Among 16 crystals of space group P-6, one with a Young's modulus of 44 GPa is sought, within 5 GPa. The Young's modulus comes from SevenNet-0 runs in SevenNet, one candidate after the other.

The table lists the mean nearest-neighbour distance of each candidate, taken from earlier calculations.

```
candidate    mean nearest-neighbour distance (Å)
Co3W3Si2Ge                                 2.389
MgCdPt4                                    2.831
Hf3Fe3GePb2                                2.608
LuSc7Te                                    3.076
Hf3Co3SiGe2                                2.515
Zr3Co3SiGe2                                2.541
Ta2NbN3                                    2.093
TaNbVN3                                    2.086
Ca3Ag3AsP2                                 2.782
Ba2MgS3                                    2.621
MgAuPt4                                    2.818
NaY3TeSeS3                                 2.655
Ti3Co3SiGe2                                2.423
Ta2Co12P7                                  2.221
Fe6SiGeB                                   2.243
Ti3Ir3Si2Ge                                2.521
```

Earlier results for crystals of space group P-6 show that those with a larger mean nearest-neighbour distance mostly have a lower Young's modulus. This guides the choice of candidate.

First: Hf3Co3SiGe2. Result: 130 GPa.

The last result is too high. A larger mean nearest-neighbour distance points to MgCdPt4 (2.831 Å), which gives 85 GPa.

Too high. Next comes LuSc7Te, with a larger mean nearest-neighbour distance of 3.076 Å. Result: 38 GPa.

The search for 44 GPa ends without a match. Results so far and the search rule point to a mean nearest-neighbour distance between 2.831 Å and 3.076 Å. None of the remaining candidates lies there. Of all three runs, the one for LuSc7Te came closest, at 38 GPa.